**Searching among crystals of two elements for a chosen density**

We go through 12 crystals of two elements one at a time, computing the density with revPBE+D3(BJ) in VASP, until one lands within 0.2 g/cm³ of 3.0 g/cm³.

Each candidate comes with a known mean atomic mass, as follows:

```
candidate  structure  mean atomic mass (u)
PbS          WC type                   120
CdSe        wurtzite                    96
KI         rock salt                    83
LaP        rock salt                    85
CO2            I-42d                    15
PbS        rock salt                   120
BN          P6_3/mmc                    12
BN               R3m                    12
InSe           P-6m2                    97
PbS        CsCl type                   120
BAs           P4/mmm                    43
PtS2       CdI2 type                    86
```

Among crystals of two elements, a higher mean atomic mass mostly goes with a higher density, according to earlier results. The search uses this to pick candidates.

1. We start with BN (R3m) and get 2.4 g/cm³.
2. Too low. We pick BAs with a higher mean atomic mass of 43 u and obtain 5.8 g/cm³.
3. From the last two results, a straight line places the target at a mean atomic mass of about 17 u. CO2, with 15 u, lies closest and yields 3.1 g/cm³.

This crystal fits 3.0 g/cm³, so the search closes after three runs.